**Searching among crystals of space group Pm-3m for a chosen effective hole mass**

To find a crystal among 11 crystals of space group Pm-3m whose effective hole mass is 1.195 mₑ, within 0.030 mₑ, we run PBEsol calculations in VASP for one candidate at a time. We begin from the band gap of each candidate, known from earlier calculations and shown in the table below.

| candidate | band gap (eV) |
|---|---|
| K3LiBr4 | 4.0 |
| Sr3AsCl3 | 1.5 |
| Na4H3I | 2.8 |
| Ca3PN | 0.7 |
| Rb4ICl3 | 4.3 |
| Rb3KH4 | 2.4 |
| CsRb3I4 | 3.7 |
| Ca4Se3S | 1.9 |
| Sr3NCl3 | 1.1 |
| K3BrO | 0.9 |
| Sr3PCl3 | 1.5 |

In earlier results for crystals of space group Pm-3m, the band gap and the effective hole mass mostly rise together, those with a larger band gap having a larger effective hole mass. We follow this trend in choosing.

We begin with Sr3AsCl3, which gives 0.357 mₑ. This is too low, so we turn to a crystal with a larger band gap: Rb4ICl3, with 4.3 eV. It gives 1.177 mₑ. The result agrees with 1.195 mₑ within the tolerance, so this is the crystal that was sought.